Calculations with PBE in VASP are carried out at several settings of pressure in order to determine where the density of NbO2 (rutile) reaches 5.73 g/cm³, within 0.01 g/cm³. The set of admissible settings is restricted to 0, 2, 4, 6 and 8 GPa.

The search begins at 2 GPa, where the result is 5.68 g/cm³. The present value is too low. As pressure raises the density, the appropriate next setting is 4 GPa. The calculation at this setting gives 5.73 g/cm³. The deviation from 5.73 g/cm³ is within the tolerance. The search is therefore complete after two runs.